## Which of the crystals that contain gallium had the wanted density of states at the Fermi level

The goal was to find, among 10 crystals that contain gallium, a crystal with a density of states at the Fermi level of 0.57 states/eV per atom, give or take 0.03 states/eV per atom. Candidates were calculated one by one with PBEsol in VASP. All crystal structures had been relaxed beforehand using PBE.

Before the search, the mean atomic mass was on hand for all candidates:

```
candidate,structure,mean atomic mass (u)
Al2GaPd2Pt,Cmmm,88.6
Al2GaNi2Pt,Cmmm,72.7
AlGaCo2,P4/mmm,53.6
Mn5Al2Ga3,C2/m,53.8
Mn2AlGa,Pmmm,51.6
Al2Ga3Co5,R-3m,55.8
Al2Ga3Fe5,C2/m,54.2
Al2GaCo2Pt,Cmmm,72.8
Al2GaPtRu2,Cmmm,86.8
AlGaFe2,P4/mmm,52.1
```

The choice of candidates drew on a pattern seen earlier in crystals that contain gallium: where the mean atomic mass was higher, the density of states at the Fermi level was mostly lower. First came Al2GaCo2Pt, and its density of states at the Fermi level turned out to be 0.34 states/eV per atom. The result fell short, so a crystal with a lower mean atomic mass came next. Al2Ga3Co5, at 55.8 u, gave 0.58 states/eV per atom. The match was close enough to 0.57 states/eV per atom, and the search among the crystals ended with this one.